At what strain along [111] under uniaxial stress does the birefringence of ZnGa2O4 (spinel) come to -0.0070, within 0.0009? This is settled by calculations with PBEsol in the unnamed code. Runs could be performed at -1.5, -1, -0.5 and 0 % and at no other settings.

A first calculation at 0 % gives 0.0000.

The value from the first run, made at an extreme setting, exceeds the target. With the search thus confined to one side, -1 % follows and gives -0.0092.

The results at -1 % and 0 % bracket the target. A run at -0.5 %, between the two, gives -0.0046.

Between the neighbouring settings -1 % and -0.5 % the value passes through the target of -0.0070, but neither result is within the tolerance. Of the two, -1 % comes closest, with -0.0092. Interpolating linearly, the target would be reached near -0.76 %.